For ScInCu2O4 (P-3m1), the biaxial strain in the (0001) plane yielding a volume per atom of 13.0 Å³ to within 0.1 Å³ is sought. r2SCAN calculations with VASP 6.6.1 are used for this purpose. The search was confined to the discrete settings -3, -1.5, 0, +1.5 and +3 %.

An initial run at 0 % yields 13.3 Å³.

The current value was too high. Given that stretching a crystal usually gives it more volume, a run at -1.5 % was carried out, and 13.0 Å³ was found. The tolerance is therefore satisfied, and the search was completed after two runs.